We want to know the biaxial strain in the (001) plane at which ZrTiO4 (I-4m2) has a mean nearest-neighbour distance of 1.991 Å, to within 0.001 Å. The runs below were done with PBE in SIESTA. Calculations are available only at the following settings: -3, -2, -1 and 0 %.

A first calculation at 0 % yields 1.999 Å.

Given that the value is too high and that stretching a crystal usually moves its atoms apart, the appropriate next setting is -2 %. It yields 1.991 Å. Since this is within the tolerance, the search is complete.